## Screening crystals of four elements for a target Young's modulus

There are 12 crystals of four elements. We need one with a Young's modulus of 269 GPa within 10 GPa. Each candidate is run separately with PET-MAD-S 1.6+D3(BJ) in UPET.

Earlier calculations give the mean nearest-neighbour distance of each candidate:

\begin{tabular}{lrr}
\hline
candidate & structure & mean nearest-neighbour distance (Å) \\
\hline
ScAlB2N4 & Pm & 1.640 \\
Cd2Hg2Te3Se & Cm & 2.745 \\
Li2BiSbO6 & R3 & 1.969 \\
Mg5Hg2Te6Se & Imm2 & 2.727 \\
Lu2ScInN4 & I-4m2 & 2.288 \\
CuBiPCl & P3m1 & 2.339 \\
KGaTeS & R3m & 2.483 \\
TaVCdO6 & P-1 & 1.830 \\
Sb2SeSI2 & Pmn2\_1 & 2.740 \\
Al2BAsP2 & I-4m2 & 2.227 \\
NaGaTeS & R3m & 2.406 \\
Hf3SiGe2N8 & Pm & 1.863 \\
\hline
\end{tabular}

For crystals of four elements, earlier results show a trend: those with a larger mean nearest-neighbour distance mostly have a lower Young's modulus. The search uses this. The first run is on Mg5Hg2Te6Se. It gives 37 GPa. Too low. Next is a crystal with a smaller mean nearest-neighbour distance: Hf3SiGe2N8, at 1.863 Å. It gives 94 GPa. Too low, so we look for a smaller mean nearest-neighbour distance. ScAlB2N4 has 1.640 Å. It gives 275 GPa. This crystal fits the target 269 GPa. The search ends here, after three runs.